The maximum gap near the Fermi level of rhenium-doped crystals that contain sulfur: picking a crystal that meets a target

Here is a search problem. Which of these 12 rhenium-doped crystals that contain sulfur has a maximum gap near the Fermi level of 0.613 eV to within 0.009 eV? We answer it with VASP at the PBE+D3(BJ) level, one candidate after another.

For each candidate, the distance to the site's neighbours is known from earlier calculations and is shown in the table.

```
candidate,crystal structure,defect,mean distance to neighbours (Å)
Mo2Se3S,P3m1,"Re-doped, cell of 24 atoms",2.52
WMo3S8,Pmm2,"Re-doped, cell of 24 atoms",2.39
Mo4SeS7,P3m1,"Re-doped, cell of 48 atoms",2.46
WMoS4,P-6m2,"Re-doped, −1% biaxial strain in the (0001) plane, cell of 24 atoms",2.39
WMoSe2S2,P3m1,"Re-doped, cell of 24 atoms",2.46
WSeS,P6_3mc,"Re-doped, cell of 24 atoms",2.47
Mo4Te3Se2S3,P3m1,"Re-doped, cell of 36 atoms",2.61
MoSeS,P-3m1,"Re-doped, −3% biaxial strain in the (0001) plane, cell of 24 atoms",2.45
Mo2TeS3,Imm2,"Re-doped, cell of 24 atoms",2.59
MoS2,P6_3/mmc,"Re-doped, cell of 24 atoms",2.39
W3MoSe7S,P3m1,"Re-doped, cell of 36 atoms",2.52
W2SeS3,Pmm2,"Re-doped, cell of 24 atoms",2.40
```

Among rhenium-doped crystals that contain sulfur, a larger distance to the site's neighbours has mostly gone with a smaller maximum gap near the Fermi level in earlier results, which tells us where to look.

We start with Re-doped WMoSe2S2, which gives 0.437 eV.

Being below the target, the result points to a smaller distance to the site's neighbours. For Re-doped WMo3S8 (distance to the site's neighbours 2.39 Å), the calculation gave 0.620 eV.

So this crystal is the one we were looking for.